**Search for a given band gap among crystals that contain lead**

Which of 11 crystals that contain lead has a band gap of 4.47 eV, within 0.10 eV? Candidates are calculated one after another with PBEsol0 in VASP 6.6.1. All structures were first relaxed with PBEsol. Each candidate's mean atomic mass, known beforehand, is given in the following table.

\begin{tabular}{lr}
\hline
candidate & mean atomic mass (u) \\
\hline
HgPb3Te3Se (R3m) & 160.5 \\
Ba2ZrPbO6 (I4/m) & 66.9 \\
SrTi2PbO6 (Pmm2) & 48.7 \\
ZrTi2Pb3O9 (Cm) & 63.5 \\
Pb2TeSe (P3m1) & 155.2 \\
SnPbO3 (P4mm) & 74.8 \\
ZrTiPb2O6 (Pmm2) & 64.9 \\
CaTi2PbO6 (Pmm2) & 43.9 \\
TiSnPb2O6 (P4/mmm) & 67.7 \\
BaTi2PbO6 (Pmm2) & 53.6 \\
HfSnPb4Sb2O13 (Cm) & 75.1 \\
\hline
\end{tabular}

Among crystals that contain lead, a higher mean atomic mass has mostly gone with a smaller band gap in earlier results, and the search uses this to choose.

1. Starting with Pb2TeSe gives 1.98 eV.
2. With the result too low, BaTi2PbO6 is chosen for its lower mean atomic mass of 53.6 u. It returns 3.94 eV.
3. Since the result falls short of the target, CaTi2PbO6 follows, its mean atomic mass being lower at 43.9 u. The result is 4.52 eV.

That value meets the target of 4.47 eV, so this crystal is the one looked for.